The question in this section is which of 11 crystals that contain bromine has a minimum direct gap of 0.714 eV, to within 0.080 eV. The minimum direct gap was calculated one candidate at a time with rev-vdW-DF2 in Quantum ESPRESSO. The table below lists the formation energy of each candidate, taken from earlier calculations.

```
candidate,formation energy (eV/atom)
InAgBrCl (Amm2),-0.6744
PtBrCl (Cc),-0.3907
CdSnI3Br (Cm),-0.8738
KInBrCl (Amm2),-1.4543
CdSnBr4 (C2/m),-1.0263
CuSn2SbBr8 (P4mm),-0.6133
SrSnBr4 (P4/nmm),-1.5823
Ca3SnBr8 (P3m1),-1.9935
CdPbBr4 (P2/m),-1.0974
SnPb3Br8 (P-6m2),-0.9895
AuBr3 (P2_1/c),-0.3596
```

Previous results indicate that, for crystals that contain bromine, those with a higher formation energy tend to have a smaller minimum direct gap. I used this to select the candidates. For the first candidate, SrSnBr4, the minimum direct gap is 2.744 eV. As this is too high, a crystal with a higher formation energy was needed, and PtBrCl, at −0.3907 eV/atom, gives 1.249 eV. The value is above the target, so the next candidate has a higher formation energy. This is AuBr3 (−0.3596 eV/atom), which gives 0.724 eV. This lies close enough to the target of 0.714 eV, so the search ended with this crystal after three runs.